We wish to determine the thickness of a hydrogen-capped film with (111) faces for which Si (diamond) has an electron affinity of 3.62 eV, allowing a tolerance of 0.02 eV. Each trial is a calculation with r2SCAN, carried out in VASP. The search is restricted to the settings at which runs can be performed, namely 6.3, 9.4, 12.6 and 15.7 Å.

Starting at 6.3 Å, we obtain 3.41 eV.

The first run was placed at one end of the range of settings, and its result came out too low. Only settings on one side are left to try, so the search moves to 9.4 Å, which gives 3.62 eV.

The result therefore meets the target within the tolerance. In total, two runs were needed.